### Exercise: choosing among crystals that contain oxygen by band gap

Among 10 crystals that contain oxygen, we seek a band gap of 3.2 eV, within 0.3 eV. Each trial is one r2SCAN+D3(BJ) calculation in VASP 6.6.1. The structures had been relaxed beforehand with a different method, r2SCAN. For each candidate, the mean atomic mass is given:

| candidate | structure | mean atomic mass (u) |
|---|---|---|
| MgCuO2 | P4/mmm | 29.96 |
| HgGeSnO | R3m | 101.98 |
| Al2SiO5 | Cmcm | 20.26 |
| Hg2O | Pn-3m | 139.06 |
| SrLaCuO4 | I4mm | 50.58 |
| Al2SiO5 | C2/c | 20.26 |
| Na4GeO3 | Cc | 26.57 |
| KNaSb2O6 | R3 | 40.16 |
| Sb2O3 | Pccn | 58.30 |
| HgSiSnO | R3m | 90.85 |

Earlier results for crystals that contain oxygen show mean atomic mass and band gap mostly moving in opposite directions: a higher mean atomic mass, a smaller band gap. The next candidate is chosen accordingly.

First, SrLaCuO4. Its band gap comes out as 0.0 eV. This is too low, so a crystal with a lower mean atomic mass comes next: Al2SiO5 (Cmcm), with a mean atomic mass of 20.26 u. It gives 6.6 eV. Linear estimate from the last two results: a mean atomic mass of about 35.88 u. The closest remaining candidate is KNaSb2O6, at 40.16 u. It gives 3.4 eV. The search ends here: this crystal is the one sought, after three runs.